### Searching among crystals of space group Pmmn for a given formation energy

The question is which of 13 crystals of space group Pmmn reaches a formation energy of −1.9463 eV/atom, within 0.0300 eV/atom. We answer it by calculating one candidate after the other with PET-OMat-S in UPET.

Earlier calculations have already provided the mean nearest-neighbour distance for all candidates. They are collected in the following table.

| candidate | mean nearest-neighbour distance (Å) |
|---|---|
| Cu2AgSn | 2.735 |
| Mn3Fe3Ge2 | 2.458 |
| Hf2SiC | 2.342 |
| ScZrN2 | 2.270 |
| Ag2PdSn | 2.846 |
| VNi4Mo | 2.527 |
| TiNiSi2 | 2.383 |
| CuAg2Sn | 2.870 |
| NiAg2Sn | 2.753 |
| Ni3Sb | 2.581 |
| Ni3Sn | 2.563 |
| HfVNi4 | 2.491 |
| InPtSn | 2.798 |

For crystals of space group Pmmn, earlier results suggest that mean nearest-neighbour distance and formation energy mostly rise together. A candidate with a larger mean nearest-neighbour distance is therefore likely to have a higher formation energy, and we choose accordingly.

The first candidate is CuAg2Sn, and its formation energy comes out as 0.0364 eV/atom. Since we are above the target, we choose a crystal with a smaller mean nearest-neighbour distance. ScZrN2, at 2.270 Å, gives −1.9335 eV/atom. This is the crystal we were looking for, and the search ends here after two runs.